# Finding a crystal with a required mean nearest-neighbour distance among crystals that contain palladium

Here we search 10 crystals that contain palladium for one with a mean nearest-neighbour distance of 2.17 Å, accepting a deviation of 0.02 Å. The calculations, made one candidate at a time, use MACE-MPA-0 in MACE 0.3.16.

We already know the mean atomic mass of all candidates. It is listed below.

| candidate | structure | mean atomic mass (u) |
|---|---|---|
| CoNiPdPt | P2/m | 105 |
| Li2PdO2 | C2/c | 30 |
| NiPd2PtGe2 | P-4m2 | 102 |
| Ni3Pd | C2/m | 71 |
| Rb4PdPtC4 | P-3m1 | 69 |
| NiPdIr2Si3Ge | Pm | 88 |
| Pd3PtSi3Ge | Pm | 84 |
| PdMo3 | Cu3Au type | 99 |
| Ag2PdPbO4 | I-4m2 | 74 |
| MnFe2Ni5Pd4 | Pmm2 | 74 |

Within crystals that contain palladium, earlier results show that the mean nearest-neighbour distance is mostly larger when the mean atomic mass is higher. This observation guides the choice that follows.

The first candidate is MnFe2Ni5Pd4, with a calculated mean nearest-neighbour distance of 2.57 Å.

This is too high, so we next choose a crystal with a lower mean atomic mass: Li2PdO2, whose mean atomic mass is 30 u. It gives 2.00 Å.

The result falls short of the target. Following the rule of thumb, we move to a higher mean atomic mass and calculate Rb4PdPtC4, whose mean atomic mass is 69 u. The result is 2.16 Å.

This crystal meets the target within the tolerance, which concludes the search.